Screen of crystals of space group I4mm by volume per atom

This section looks for a crystal among 13 crystals of space group I4mm whose volume per atom is 14.0 Å³, within 0.7 Å³. Candidates are calculated one after another with PBEsol in VASP. The mean atomic mass is already known for every candidate and is listed below.

| candidate | mean atomic mass (u) |
|---|---|
| Al3CuRu | 49.1 |
| Cu2Au2SnSb | 126.9 |
| ZrHfMoN3 | 67.9 |
| TaNbVC3 | 60.1 |
| CdSn4Te3S2 | 103.4 |
| BaCu2AsP | 74.1 |
| AlCu2Ag2 | 74.0 |
| LiLa3In4 | 110.4 |
| Al6Co2Pt2RhRu | 72.8 |
| TaSbO5 | 54.7 |
| HfTaNbSi3 | 89.4 |
| Cs2AgBiI5Br | 129.7 |
| Ti3W4 | 125.6 |

Among crystals of space group I4mm, a higher mean atomic mass has mostly gone with a larger volume per atom in earlier results, and the search uses this as a guide.

Starting with CdSn4Te3S2, the calculation gives 27.7 Å³.

The result exceeds the target. Moving to a lower mean atomic mass, the next candidate is TaNbVC3 (60.1 u), which gives 10.4 Å³.

A linear estimate from the last two results gives a mean atomic mass of about 69.1 u. With 67.9 u, ZrHfMoN3 is the closest of the remaining crystals, and it yields 11.1 Å³.

Since the value is below the target, a candidate with a higher mean atomic mass is chosen: BaCu2AsP, at 74.1 u. Its result is 19.3 Å³.

Following a straight line through the previous two results, a mean atomic mass of about 70.1 u should hit the target. The candidate nearest to that is Al6Co2Pt2RhRu (72.8 u), giving 12.9 Å³.

That is too low, so a crystal with a higher mean atomic mass comes next: AlCu2Ag2, with 74.0 u. It gives 14.1 Å³.

That makes it the crystal sought, and the search stops after six runs.